Finding a target ionisation energy among films with (11-20) faces

Target ionisation energy: 6.479 eV, within 0.090 eV. Candidates: 13 films with (11-20) faces. Calculated one by one, LDA, SIESTA 5.4.2. Geometry came from an earlier relaxation with PBEsol, not with the method used here.

Earlier calculations give the band gap of each candidate. They are listed below.

<table>
<tr><th>candidate</th><th>crystal structure</th><th>film</th><th>band gap (eV)</th></tr>
<tr><td>InF3(11-20)</td><td>R-3c</td><td>8.1 Å</td><td>2.8</td></tr>
<tr><td>MgGaInO4(11-20)</td><td>R3m</td><td>8.4 Å</td><td>1.8</td></tr>
<tr><td>Zn5Se2S3(11-20)</td><td>R3m</td><td>3.9 Å</td><td>3.3</td></tr>
<tr><td>MgAlGaO4(11-20)</td><td>R3m</td><td>6.3 Å</td><td>2.5</td></tr>
<tr><td>MgCd3Te4(11-20)</td><td>R3m</td><td>11.5 Å</td><td>1.6</td></tr>
<tr><td>Si2Ge3Sn(11-20)</td><td>P3m1</td><td>8.1 Å, H-capped</td><td>1.2</td></tr>
<tr><td>Ga2AsP(11-20)</td><td>R3m</td><td>5.9 Å</td><td>0.2</td></tr>
<tr><td>Al2TeC(11-20)</td><td>R3m</td><td>10.8 Å</td><td>0.5</td></tr>
<tr><td>Mg2TeS(11-20)</td><td>P3m1</td><td>4.3 Å</td><td>2.5</td></tr>
<tr><td>AlGaHgO4(11-20)</td><td>R3m</td><td>7.8 Å</td><td>1.2</td></tr>
<tr><td>SnPbSeS(11-20)</td><td>R3m</td><td>8.4 Å</td><td>0.9</td></tr>
<tr><td>ZnSiN2(11-20)</td><td>R-3m</td><td>5.6 Å</td><td>1.3</td></tr>
<tr><td>GaInP2(11-20)</td><td>P3m1</td><td>8.0 Å</td><td>1.6</td></tr>
</table>

For films with (11-20) faces, a larger band gap mostly goes with a higher ionisation energy. That is from earlier results. We use it to pick the next candidate. First candidate: InF3(11-20). Ionisation energy: 9.705 eV. Over target, so smaller band gap next. Candidate Al2TeC(11-20), band gap 0.5 eV. Result: 4.586 eV. Linear estimate: band gap near 1.4 eV. Nearest remaining candidate is ZnSiN2(11-20), at 1.3 eV. Got 5.533 eV. From the last two results, a straight line points to a band gap of about 2.1 eV. Ran MgGaInO4(11-20) (1.8 eV): 6.206 eV. Too low a result points to a larger band gap, and MgAlGaO4(11-20), at 2.5 eV, is calculated next, yielding 6.474 eV. That matches the target of 6.479 eV. This is the crystal we looked for.